### Finding the biaxial strain in the (0001) plane that gives ScIn3B3 (R3m) a chosen density

The question here is at which biaxial strain in the (0001) plane the density of ScIn3B3 (R3m) reaches 4.848 g/cm³, within 0.010 g/cm³. We answer it with PBEsol calculations in Quantum ESPRESSO. The list of possible settings is short: 0, +1.5, +3 and +4.5 %. Nothing outside that list can be run.

The first run is at 0 %, and it gives 4.929 g/cm³. The result is too high. It helps to recall that stretching a crystal usually lowers its density. Following that, we try +1.5 %, which gives 4.841 g/cm³.

This result is close enough to the target of 4.848 g/cm³, which ends the search. An interpolation between the runs suggests that exactly 4.848 g/cm³ is reached at about +1.38 %.